Calculations with PET-OMAD-S in UPET 0.3.1 locate the strain along [111] under uniaxial stress at which the mean nearest-neighbour distance of SrTiO3 (cubic perovskite) comes to 2.1071 Å, accepting a deviation of 0.0005 Å. We compute this quantity only at -1.6, -0.8, 0, +0.8 and +1.6 %.

At 0 %, the calculation yields 2.1060 Å. With the current value too low, we turn to +0.8 %, because stretching a crystal usually moves its atoms apart. This run yields 2.1072 Å. The result meets the tolerance, and no further runs are needed. An interpolation between the calculated points reaches 2.1071 Å exactly at about +0.733 %.